### Tuning the volume per atom of GaIn5Te2Se4 (P3m1) by biaxial strain in the (0001) plane

The question is at what biaxial strain in the (0001) plane the volume per atom of GaIn5Te2Se4 (P3m1) reaches 31.1 Å³, to within 0.1 Å³. It is answered by calculations with PBE+D3(BJ) in VASP. We can run at 0, +1.2, +2.4 and +3.6 % and at no other settings.

A first calculation at +1.2 % comes out at 30.7 Å³. Because stretching a crystal usually gives it more volume, and the current value is too low, +2.4 % is the setting to try next. It gives 31.1 Å³. Inside the tolerance, so no further runs are needed. Two runs in all.